We next determine the strain along [001] under uniaxial stress that gives SiSe2 (Ibam) a volume per atom of 26.48 Å³, within 0.04 Å³, through a series of PBE+D3(BJ) calculations in VASP. Runs are available at -3.6, -2.4, -1.2 and 0 % and at no other settings.

Beginning at 0 %, we find 26.97 Å³. The value so far is too high. Since stretching a crystal usually gives it more volume, the next run moved to -1.2 %, which gave 26.72 Å³. A straight line through the last two runs reaches the target at about -2.4 %. The nearest available setting is -2.4 %, which gives 26.46 Å³. This is close enough to 26.48 Å³ to satisfy the tolerance, and the search stops at this point.